At which pressure does the change in volume per atom of Se2C (rutile) reach −33.951 %, within 0.800 %? Calculations with HSE06+D3 in VASP 6.6.1 answer this. Each candidate setting must come from this list: 1, 2, 3 and 4 GPa.

The search opens at 1 GPa with a result of −18.309 %.

The search starts at an extreme setting, and the value there is too high. That leaves only one direction to go. Setting 2 GPa comes next and yields −25.926 %.

A linear estimate places the target around 3.1 GPa. We take the nearest setting, 3 GPa, and obtain −30.618 %.

Drawing a straight line through the two latest points puts the target near 3.7 GPa. At 4 GPa, the nearest setting we can use, the value is −34.080 %.

The value falls inside the tolerance around the target, which ends the search after four runs.